Among 8 crystals of space group Fm-3m, we look for one whose band gap comes to 8.56 eV within 0.10 eV, calculating the band gap with HSE06@PBE in GPAW 26.7.0 for one candidate after another. Before these calculations were made, the structures had been relaxed with a different method, PBE. What is known in advance is the mean atomic mass of each candidate, set out below.

| candidate | mean atomic mass (u) |
|---|---|
| Rb2NaYF6 | 40 |
| K6CdCl8 | 42 |
| Cs2TeBr6 | 97 |
| Cs2CaHgF6 | 62 |
| Cs2NaYCl6 | 59 |
| Ba2ZrHfO6 | 64 |
| Sr2MgTeO6 | 42 |
| Sr2MgWO6 | 48 |

Earlier results for crystals of space group Fm-3m show that those with a higher mean atomic mass mostly have a smaller band gap. This guides the choice among the candidates. We begin with Cs2TeBr6, for which the calculation gives 2.81 eV. Being too low, this points towards a lower mean atomic mass. The candidate Rb2NaYF6, with a mean atomic mass of 40 u, gives 8.62 eV. This meets the target 8.56 eV within the tolerance, and the search among the crystals concludes after two runs.